Among 14 crystals with the Heusler structure, which one has a Debye temperature close to 612.6 K? We accept anything within 20.0 K. Each run is a MACE-MPA-0 calculation in MACE.

Each candidate comes with a known mean atomic mass. The table shows these values.

```
candidate  mean atomic mass (u)
Al2FeCo                      42
VAlFe2                       47
YZn2Cu                       71
LuMgHg2                     150
CrBe2Co                      32
Al2CoRu                      53
LiMg2Ag                      41
TmInAg2                     125
NbAlFe2                      58
NaLi2Pb                      61
TiAlNi2                      48
Li2TmIn                      74
Li2TiAl                      22
TaAlFe2                      80
```

We can lean on earlier results for crystals with the Heusler structure. In those, the Debye temperature is mostly lower where the mean atomic mass is higher. So we pick candidates with that in mind.

We calculate LiMg2Ag first and get 316.8 K. Below target. We go to Li2TiAl, with its lower mean atomic mass of 22 u, and get 607.3 K. That result falls inside the tolerance. The search ends here with this crystal, after two runs.